Among 12 crystals that contain strontium, the aim is one with a shear modulus of 58.41 GPa, give or take 2.00 GPa. The shear modulus is calculated with PBEsol in the unnamed code for one candidate after another. Earlier calculations already give the formation energy of each candidate, as the table shows.

| candidate | structure | formation energy (eV/atom) |
|---|---|---|
| SrMnTeO6 | P312 | -1.892 |
| SrCaO2 | P4/mmm | -2.877 |
| SrPt6B2 | P6/mmm | -0.533 |
| SrCaZn4P4 | C2/m | -0.710 |
| Sr3V2O8 | R-3m | -2.934 |
| Sr2Sb2S3O2 | C2/m | -1.597 |
| SrLiP | P-62m | -0.989 |
| BaSrHfTiO6 | Pmm2 | -3.314 |
| SrNb2PbO6 | Fm-3m | -2.494 |
| SrMg2InGe | I4mm | -0.412 |
| Ba2SrTi3O9 | P-3m1 | -3.230 |
| Sr3Cu2PbO6 | P-1 | -1.845 |

A useful pattern holds for crystals that contain strontium in earlier results: a higher formation energy mostly comes with a lower shear modulus. A calculation for SrCaZn4P4 opens the search and yields 46.15 GPa. Since the value is below the target, SrLiP follows, its formation energy of -0.989 eV/atom being lower. It returns 31.72 GPa. With SrLiP, the value drifts away from the target despite the rule of thumb. So formation energy is only part of the picture, and the search carries on. To bring the value up, a crystal with a lower formation energy is chosen: SrMnTeO6, at -1.892 eV/atom. It gives 50.52 GPa. The last two points suggest, along a straight line, a formation energy near -2.271 eV/atom. Among those left, SrNb2PbO6 is closest at -2.494 eV/atom, and its result is 59.11 GPa. This crystal fits, and the search ends here.